The question is at which pressure the elastic constant C11 of In2Au (antifluorite) reaches 101 GPa, within 1 GPa. Calculations with PBEsol in VASP are used to answer it. Only the settings 0, 1, 2, 3 and 4 GPa were available for the calculations.

The series began at 2 GPa, with a result of 108 GPa.

As the value is too high and the direction is not yet known, a second point was calculated at 1 GPa. The result was 101 GPa.

The result agrees with the target of 101 GPa within the tolerance, so no further runs are needed. The search took two runs.